Among 12 crystals that contain chromium, we look for one with a maximum atomic spin moment of 2.985 μB, to within 0.050 μB. Each candidate is calculated in turn, with PBE in the unnamed code.

Here is the volume per atom for each candidate, taken from earlier calculations.

| candidate | structure | volume per atom (Å³) |
|---|---|---|
| NaCr2S4 | P2/m | 20.096 |
| Cr2F5 | C2/c | 13.420 |
| Cr4AlCuTe8 | F-43m | 26.288 |
| MnCrCd2Pt2 | R3m | 20.567 |
| CrAl3Cd2S8 | R-3m | 19.799 |
| Mn3Zn2Cr3C2 | P-4m2 | 11.617 |
| YCrO3 | Pnma | 11.147 |
| VCr2AlO6 | R3 | 9.726 |
| CrCoSi2 | P2_1 | 11.578 |
| LaCrO3 | Pnma | 12.042 |
| Cr2FeAuO4 | C2/m | 11.713 |
| CrCd2FePt2 | R3m | 20.007 |

For crystals that contain chromium, earlier results suggest a simple rule: a larger volume per atom mostly means a larger maximum atomic spin moment. We follow it here.

The first candidate is YCrO3, and its maximum atomic spin moment comes out as 2.355 μB.

The value is too low. Going to a larger volume per atom, the next candidate is Cr2F5 at 13.420 Å³, giving 2.973 μB.

This is the crystal we were looking for, found after two runs.